The task: find the pressure at which GaIn3Cu4O8 (P2/m) has a band gap of 0.402 eV, to within 0.010 eV. Each run is a PBE calculation in CP2K 2026.2. Before these calculations, the structures had been relaxed with a different method, PBEsol. The choice is limited to 0, 3, 6 and 12 GPa, the only settings at which runs can be made.

Start with 3 GPa: the result is 0.337 eV. Too low. To learn which way to move, we run a second time at 0 GPa and get 0.268 eV. Draw a straight line through the last two results: it hits the target near 5.8 GPa. The nearest setting we can use is 6 GPa, and it gives 0.395 eV. That is close enough to 0.402 eV, so we stop.